## ZrHfO4 (Pc): mean nearest-neighbour distance as controlled by biaxial strain in the (010) plane

Target: a mean nearest-neighbour distance of 2.089 Å ± 0.001 Å for ZrHfO4 (Pc). The setting varied is biaxial strain in the (010) plane, and each run is a PBE calculation in CP2K. The available settings are limited to 0, +0.75, +1.5 and +2.25 %.

The first run, at 0 %, gives 2.065 Å.

The value so far is too low. Since stretching a crystal usually moves its atoms apart, the next run used +0.75 %, which gave 2.072 Å.

The last two runs, joined by a straight line, point to about +2.57 %. Taking the nearest available setting, +2.25 %, gives 2.089 Å.

As this is close enough to the target of 2.089 Å, no further runs were needed.